## The biaxial strain in the (100) plane at which In7Au4Bi (Amm2) reaches a desired density

At which biaxial strain in the (100) plane does the density of In7Au4Bi (Amm2) reach 9.65 g/cm³, within 0.01 g/cm³? Calculations with PET-OMat-S in UPET answer this. Only the settings 0, +0.8, +1.6 and +2.4 % are available for calculation.

The search opens at 0 % with a result of 9.71 g/cm³.
So far the result is too high, and physics points the way: stretching a crystal usually lowers its density. The search therefore tries +0.8 % and obtains 9.65 g/cm³.
That meets the target of 9.65 g/cm³ within the tolerance, so no further runs are needed.